Calculations with PET-MAD-S 1.6, performed in UPET 0.3.1, were used to establish at which share of P replaced by As the lattice parameter b of Al2Ga2P3N (Pm) came to 3.7629 Å within a tolerance of 0.0070 Å. Only the settings 0, 33.3, 66.7 and 100 % were accessible to the calculations.

The initial setting was 0 %, for which 3.7110 Å was obtained. Since the first run already lay at an end of the range and fell below the target, the remaining choices lay on a single side. The search moved to 66.7 %, where the result was 3.7862 Å.

The last two results, joined by a straight line, pointed to roughly 46 %. Since 33.3 % was the nearest available setting, the run was made there, giving 3.7490 Å. The search ended without a setting inside the tolerance. Results at the adjacent settings 33.3 % and 66.7 % bracketed the target of 3.7629 Å, with 33.3 % the closer at 3.7490 Å. Interpolating linearly, the target would have been reached at roughly 46 %.